### The strain along [010] under uniaxial stress at which Nb4AsP3 (C2) reaches a given mean nearest-neighbour distance

For Nb4AsP3 (C2), the question is which strain along [010] under uniaxial stress brings the mean nearest-neighbour distance to 2.5281 Å, within 0.0004 Å. Runs with PET-OMAD-S in UPET settle it. Calculations are available only at the following settings: 0, +1, +2 and +3 %.

The search starts at 0 %, where the calculation gives 2.5248 Å. It helps here to recall that stretching a crystal usually moves its atoms apart. The value obtained so far is too low, so the next run uses +1 %, on the side this indicates, and yields 2.5278 Å. This is close enough to the target, and no further run is needed.